**How the biaxial strain in the (0001) plane is chosen to give ZnCdHgS3 (P3m1) a wanted minimum direct gap**

A value of the biaxial strain in the (0001) plane is looked for at which the minimum direct gap of ZnCdHgS3 (P3m1) lies within 0.006 eV of 2.002 eV. The calculations are done in PySCF 2.15.1 with PBE0. Before these calculations, the crystal structures had been relaxed with PBEsol. Runs are restricted to a fixed set of settings, namely -3.6, -2.4, -1.2 and 0 %.

The search is started at 0 %, where 2.032 eV is obtained. The search was started at an extreme setting, and the result came out too high. Only one direction is left open. With -2.4 %, the next run yields 1.990 eV. If a straight line is drawn through the last two results, the target is reached at about -1.7 %. The run is made at the nearest available setting, -1.2 %, and gives 2.021 eV. Settings -2.4 % and -1.2 % are neighbours, and their results enclose the target, 2.002 eV. Neither of them is close enough, so the search ends without a match. The best result, 1.990 eV, is given by -2.4 %. By linear interpolation, the target would be reached at about -1.9 %.